The question is which of 12 crystals that contain indium has a degree of spin polarisation near the Fermi level of 103 %, within 4 %. We calculate the degree of spin polarisation near the Fermi level for one candidate at a time, with LAK in VASP. Structural relaxation was done beforehand, with PBEsol.

Before the search, the mean atomic mass of each candidate is available. The values are these:

| candidate | structure | mean atomic mass (u) |
|---|---|---|
| ScMn2InO6 | P-3m1 | 36.6 |
| InFeMo | I4mm | 88.9 |
| In2CoCu | P4/mmm | 88.0 |
| SmIn5Rh | P4/mmm | 118.2 |
| GdIn5Rh | P4/mmm | 119.2 |
| InCo3NiCu3 | P-6m2 | 67.6 |
| BaIn2CoAg | I4mm | 106.8 |
| VInO3 | R3c | 42.8 |
| GdScIn | P6_3/mmc | 105.7 |
| In8CdFe | C222 | 108.7 |
| InFe2P | P2_1 | 64.4 |
| Cr2InCuSe6 | R3 | 75.6 |

For crystals that contain indium, earlier results indicate that the degree of spin polarisation near the Fermi level is mostly lower when the mean atomic mass is higher. The next candidate is chosen with this in mind.

For InCo3NiCu3, the first candidate, the degree of spin polarisation near the Fermi level is 64 %. Since we are below the target, we move to a lower mean atomic mass. VInO3, at 42.8 u, gives 100 %. That meets the target of 103 %, so the search stops with this crystal.